Controlling the volume per atom of AgAu3Pd2 (C2/m) with the biaxial strain in the (001) plane

Using VASP with r2SCAN, we search for the biaxial strain in the (001) plane at which the volume per atom of AgAu3Pd2 (C2/m) equals 16.51 Å³ to within 0.01 Å³. Only the following settings can be computed: -0.5, 0, +0.5 and +1 %.

The first run, at 0 %, gives 16.59 Å³. The result is too high. Physics helps with the next choice here: stretching a crystal usually gives it more volume. Following this, we move to -0.5 %, which gives 16.51 Å³. With this, the target of 16.51 Å³ is met within the tolerance, and we stop.